Which of 15 crystals that contain lead has a band gap of 2.220 eV, within 0.090 eV? The band gap is calculated with PBEsol in the unnamed code, one candidate at a time.

Table: formation energy of each candidate, from earlier calculations.

```
candidate,structure,formation energy (eV/atom)
Ti2SnPb3O9,P4/mmm,-2.0449
PbSe,rock salt,-0.5409
Zr3SnPb2O9,P-3m1,-2.4487
Ge3PbO8,Cmmm,-1.4549
Sc2SnPbO6,P4/mmm,-1.9695
MnPbO2,Cmcm,-1.1503
ZrTi2Pb3O9,Pmm2,-2.4230
ZrHf3Pb8,Cm,0.0197
TaPb2BiO6,P4/mmm,-1.5272
MoPb2,I4/mmm,0.5967
PbTe,rock salt,-0.3749
PbZrO3,P4mm,-2.5199
Ba2HfPbO6,I4/m,-2.6055
NbRu2PbO6,P4/mmm,-0.8992
Pb2BiPO6,P4/mmm,-1.0629
```

Guide for the choice: in earlier results for crystals that contain lead, the band gap was mostly smaller where the formation energy was higher. First run: PbSe, giving 0.167 eV. Below the target. Next is Ba2HfPbO6, whose formation energy is lower at -2.6055 eV/atom, with a result of 2.283 eV. This is the crystal that was looked for. Total: two runs.